### A screen of crystals that contain lanthanum for a given net spin moment per atom

We search among 10 crystals that contain lanthanum for one with a net spin moment per atom of 0.30 μB. A difference of 0.04 μB is allowed. Each candidate is calculated in turn with MS2 in VASP 6.6.1. The atomic positions and cells had been relaxed with PBEsol before these runs. For each candidate, earlier calculations provide the density of states near the Fermi level. The following table collects them.

| candidate | DOS within 0.2 eV of the Fermi level (states/eV per atom) |
|---|---|
| KLaHfFeO6 (F-43m) | 0.347 |
| LaCo5 (P6/mmm) | 1.190 |
| La2AlFeO6 (I4/m) | 0.494 |
| La2VCuO6 (P4/mmm) | 0.288 |
| LaFe2Pb2 (I4/mmm) | 0.615 |
| La2TiGaO6 (P4/mmm) | 0.272 |
| La2ScFeO6 (P4/mmm) | 0.288 |
| LaFeO3 (cubic perovskite) | 0.735 |
| LaVO3 (cubic perovskite) | 0.562 |
| La2VFeS6 (Fm-3m) | 0.721 |

Earlier results for crystals that contain lanthanum show a pattern. Those with a higher density of states near the Fermi level mostly have a larger net spin moment per atom. We use this to choose the next candidate.

The first candidate is La2AlFeO6. Its net spin moment per atom comes out as 0.10 μB.

The result is too low. A crystal with a higher density of states near the Fermi level should help. We choose LaFe2Pb2, at 0.615 states/eV per atom, and get 1.07 μB.

Linear estimate puts the density of states near the Fermi level at about 0.519 states/eV per atom, so LaVO3 (0.562 states/eV per atom) is next. It gives 0.40 μB.

After three runs, the search stops. The results and the search rule point to a density of states near the Fermi level between 0.494 states/eV per atom and 0.562 states/eV per atom. None of the remaining candidates lies there. The nearest value came from LaVO3: 0.40 μB.